### Searching films that contain yttrium for the desired ionisation energy

This section follows a search through 13 films that contain yttrium for an ionisation energy of 4.855 eV, with a tolerance of 0.100 eV, where each candidate was calculated in turn with HSE06@PBE in GPAW. The geometries were taken from an earlier relaxation with PBEsol. Known from earlier work, the band gap of each candidate appears in the table below.

```
candidate      crystal structure                    film  band gap (eV)
YAl2InN4(010)                  –  12 Å, Y at the surface           1.90
LiYO2(010)                P2_1/c                   6.1 Å           4.31
Y2HfSiO7(010)                 Cm                  13.8 Å           5.49
YIn3O6(0001)                   –  10 Å, Y at the surface           3.31
YN(001)                rock salt                   4.9 Å           1.78
Y2TeO6(10-11)                R-3                   4.9 Å           4.68
Ba2YNbO6(110)              Fm-3m                  11.9 Å           3.96
LaLuY2O6(010)                  –  8 Å, Lu at the surface           4.09
YTlBr4(010)                 Cmmm                  10.5 Å           4.35
YNbSN2(11-20)              P-6m2                   5.5 Å           2.11
YGaO3(001)                  C2/m                  18.1 Å           3.25
LuYO3(11-20)                P3m1                   7.2 Å           4.34
YHSe(11-20)                P-6m2                   5.7 Å           2.03
```

Among films that contain yttrium, a larger band gap has mostly gone along with a higher ionisation energy in earlier results, which served as a guide in this search.

The first candidate is LaLuY2O6(010), whose ionisation energy comes out as 5.787 eV. To bring the value down, the search moves to a smaller band gap and takes YGaO3(001) (3.25 eV), which gives 7.901 eV. With YGaO3(001), the value moves away from the target rather than toward it, so the band gap cannot be the whole story. The search therefore continues. Being too high, the result leads to YN(001), a candidate with a smaller band gap of 1.78 eV. Its calculation gives 3.620 eV. From a straight line through the last two results, the target should lie at a band gap of about 2.20 eV. Among the remaining crystals, YNbSN2(11-20), at 2.11 eV, is closest and gives 5.980 eV. A linear estimate from the two latest results places the target near a band gap of 1.95 eV, so YAl2InN4(010), whose band gap of 1.90 eV is the closest among those remaining, is next. It gives 3.827 eV. As the result falls short of the target, YHSe(11-20), with a larger band gap of 2.03 eV, is calculated next and gives 4.810 eV. This is the crystal the search was looking for, so no further candidates were examined.